The volume per atom of InSb (zinc blende) should come to 36.087 Å³, within 0.008 Å³. The question is which strain along [001] under uniaxial stress achieves this, and PBE calculations in GPAW 26.7.0 settle it. The calculations could be run only at -0.5, 0, +0.5 and +1 %.

A first run at +1 % returns 36.195 Å³. A known effect guides the next step: stretching a crystal usually gives it more volume. The value so far is too high. So the search moves to 0 %. That run gives 36.083 Å³. This result is close enough to the target of 36.087 Å³. The search is over after two runs.